### Screening crystals of two elements for a chosen maximum instantaneous d-shell moment

Among 14 crystals of two elements, we look for a maximum instantaneous d-shell moment of 1.60 μB within 0.05 μB. Candidates are run one after another, with PBEsol+DMFT in w2dynamics. Before the calculations, the structures were relaxed with PBEsol. The DMFT results are for the paramagnetic state at 600 K.

For each candidate, the maximum lasting d-shell moment is known from earlier calculations:

| candidate | structure | max. lasting moment of a d shell (μB) |
|---|---|---|
| Mn3Sn | P6_3/mmc | 2.043 |
| Mn3P4 | Immm | 3.491 |
| AlFe7 | I4/mmm | 2.210 |
| TiPd | P2_1/m | 0.287 |
| VO2 | rutile | 0.614 |
| TiGe | P2_13 | 0.196 |
| CoCu | Amm2 | 1.112 |
| NbFe3 | Cu3Au type | 0.766 |
| FeSe | NiAs type | 1.557 |
| NiCl3 | R-3c | 0.691 |
| CoNi7 | Fm-3m | 1.354 |
| FeBi2 | I4/mcm | 2.104 |
| TiCu | Pmma | 0.303 |
| Fe3Mo | Cu3Au type | 0.547 |

Earlier results show a trend for crystals of two elements. A larger maximum lasting d-shell moment usually comes with a larger maximum instantaneous d-shell moment. We choose candidates with this in mind.

1. The search begins with FeSe. The result is 2.23 μB.
2. Too high. Next is Fe3Mo, whose maximum lasting d-shell moment is smaller, at 0.547 μB. The result is 1.87 μB.
3. This is too high, so we pick a crystal with a smaller maximum lasting d-shell moment: TiGe, at 0.196 μB. It gives 1.64 μB.

That matches 1.60 μB. The search ends after three runs.